Finding the thickness of a hydrogen-capped film with (110) faces that gives SiGe (zinc blende) a set electron affinity

VASP calculations with LDA guide the search. The target is an electron affinity of 3.83 eV for SiGe (zinc blende), within 0.04 eV. We vary the thickness of a hydrogen-capped film with (110) faces. The crystal structures come from an earlier relaxation with PBE. The runs exist for 4, 9.9, 15.9 and 21.8 Å, and for no other settings.

Run one uses 9.9 Å and yields 3.64 eV. We fall short of the target. A second run at 15.9 Å shows the direction. It gives 3.75 eV. The last step goes the right way but not far enough. We move on to 21.8 Å. It gives 3.84 eV. This is close enough. We end the search here.